The task: among 13 films that contain tellurium, find one with an ionisation energy of 5.987 eV, within 0.050 eV. Each candidate takes a PBE0@PBE calculation in GPAW 26.7.0, run one after another. Before these calculations, the structures had been relaxed with a different method, r2SCAN.

We start from the band gap values of the candidates, which come from earlier calculations:

```json
[
  {"candidate": "ZrGeTe4(110)", "crystal structure": "Cmc2_1", "film": "11.6 Å", "band gap (eV)": 1.6},
  {"candidate": "ZnCd2Te2Se(010)", "crystal structure": "Imm2", "film": "6.6 Å", "band gap (eV)": 2.6},
  {"candidate": "Mg5Te3Se2(100)", "crystal structure": "C2/m", "film": "18.3 Å", "band gap (eV)": 2.5},
  {"candidate": "PbTe(110)", "crystal structure": "rock salt", "film": "13.7 Å", "band gap (eV)": 1.9},
  {"candidate": "Cd2TeSe(11-20)", "crystal structure": "P3m1", "film": "8.9 Å", "band gap (eV)": 2.9},
  {"candidate": "Cs2TeCl6(111)", "crystal structure": "Fm-3m", "film": "12.0 Å", "band gap (eV)": 4.2},
  {"candidate": "SrTe(110)", "crystal structure": "rock salt", "film": "11.9 Å", "band gap (eV)": 2.9},
  {"candidate": "Ge6TeSe5(010)", "crystal structure": "Cm", "film": "5.9 Å", "band gap (eV)": 2.1},
  {"candidate": "CdTe(10-10)", "crystal structure": "wurtzite", "film": "15.9 Å", "band gap (eV)": 2.5},
  {"candidate": "ZnCdTe2(11-20)", "crystal structure": "P3m1", "film": "8.8 Å", "band gap (eV)": 3.2},
  {"candidate": "MgTe(110)", "crystal structure": "rock salt", "film": "8.4 Å", "band gap (eV)": 2.3},
  {"candidate": "Cs2TeI6(111)", "crystal structure": "Fm-3m", "film": "13.4 Å", "band gap (eV)": 2.8},
  {"candidate": "Cd2HgTe2S(010)", "crystal structure": "Imm2", "film": "4.5 Å", "band gap (eV)": 2.9}
]
```

We can use a trend from earlier results: in films that contain tellurium, a larger band gap usually comes with a higher ionisation energy.

1. The calculation for ZrGeTe4(110), the first candidate, gives 5.348 eV.
2. Too low. We pick a crystal with a larger band gap, MgTe(110) (2.3 eV), and get 5.693 eV.
3. The result is below the target, so we move to a larger band gap. The crystal ZnCd2Te2Se(010), at 2.6 eV, gives 6.036 eV.

This is the crystal we were looking for.